Calculations with MS2 in VASP were made, one candidate at a time, to find which of 11 crystals of space group Pmmm reached a lattice parameter c of 7.9346 Å, within 0.0800 Å. Each candidate's mean atomic mass was available in advance and is shown in the table below.

| candidate | mean atomic mass (u) |
|---|---|
| CsSnIBrCl | 98.77 |
| Mg3SnTe2Se2 | 75.60 |
| Ta3Mo5 | 127.82 |
| Mg3HgTe2Se2 | 85.83 |
| Ti2TaPdSi4 | 61.93 |
| Ta3Nb5 | 125.92 |
| Ti2TaCoSi4 | 55.99 |
| Ti2TaPtSi4 | 73.01 |
| Mg3CdTe2Se2 | 74.81 |
| Ti2TaRuSi4 | 61.26 |
| Ta3W5 | 182.76 |

For crystals of space group Pmmm, a higher mean atomic mass had mostly coincided with a larger lattice parameter c in earlier results, so candidates were selected with this in mind.

For the first candidate, Ta3Mo5, the calculation gave a lattice parameter c of 9.0741 Å.

As the result lay above the target, Mg3HgTe2Se2 was taken next for its lower mean atomic mass of 85.83 u, and it gave 8.2529 Å.

From the last two results, a straight line suggested a mean atomic mass of about 69.55 u. Among those left, Ti2TaPtSi4 was nearest at 73.01 u, and its result was 7.0680 Å.

The last two results, joined by a straight line, pointed to a mean atomic mass of about 82.39 u. The nearest remaining candidate, Mg3SnTe2Se2 with 75.60 u, gave 8.2122 Å.

To bring the value down, the search moved to a lower mean atomic mass: Mg3CdTe2Se2, with 74.81 u, gave 8.1621 Å.

The closest value obtained was 8.1621 Å, for Mg3CdTe2Se2. The results up to that point, read together with the rule used to choose candidates, indicated that the wanted crystal would have a mean atomic mass between 73.01 u and 74.81 u. Because no remaining candidate had a mean atomic mass within that range, the search was concluded after five runs without a match.